## Searching crystals of space group R3m for a target minimum direct gap

We look for a crystal with a minimum direct gap of 1.7 eV, allowing 0.1 eV, among 15 crystals of space group R3m. One candidate at a time is calculated with PBE in Quantum ESPRESSO.

Earlier calculations give the formation energy for every candidate, as listed below.

| candidate | formation energy (eV/atom) |
|---|---|
| Ca2ClF3 | -3.5579 |
| Pb2SeS | -0.3834 |
| NaBS2 | -0.3085 |
| KYTeS | -1.6383 |
| LiBS2 | -0.5365 |
| KLiTa2O6 | -2.6387 |
| GaAgSbCl | -0.3206 |
| NaLiICl | -1.5433 |
| NaAgBrCl | -1.0755 |
| KBS2 | -0.2341 |
| GaBSbP | -0.0453 |
| ZnGa2O4 | -1.6519 |
| GaSbAsP | -0.0166 |
| Mg3ZnTe3Se | -0.8397 |
| KNbS3 | -0.9922 |

Earlier data on crystals of space group R3m show a tendency that helps here. Those with a higher formation energy mostly have a smaller minimum direct gap, and the next candidate is chosen accordingly.

1. The first calculation, for NaAgBrCl, gives a minimum direct gap of 2.3 eV.
2. That is too high, so the next candidate has a higher formation energy: LiBS2, with -0.5365 eV/atom. It gives 1.1 eV.
3. A straight line through the last two results puts the target at a formation energy of about -0.8060 eV/atom. Of the candidates left, Mg3ZnTe3Se comes nearest (-0.8397 eV/atom), and it gives 1.7 eV.

That is within the tolerance of the target, and this crystal is the one we wanted.